Matching the mean nearest-neighbour distance of BN (P6_3/mmc) to a target by changing the share of N replaced by P

We search for the share of N replaced by P that brings the mean nearest-neighbour distance of BN (P6_3/mmc) to 1.528 Å ± 0.020 Å. All runs use r2SCAN+rVV10 in the unnamed plane-wave code. Calculations can be done at 0, 33.3, 66.7, 83.3 and 100 % only.

At 83.3 %, the first run gives 1.719 Å.

The value is too high, and the direction is not yet known. A run at 100 % gives 1.849 Å.

Drawing a straight line through the last two results gives about 59 %. At 66.7 %, the nearest setting, the result is 1.590 Å.

The direction was right, the step too short. We continue to 33.3 % and get 1.535 Å.

This value is within the tolerance of the target. The search took four runs in total.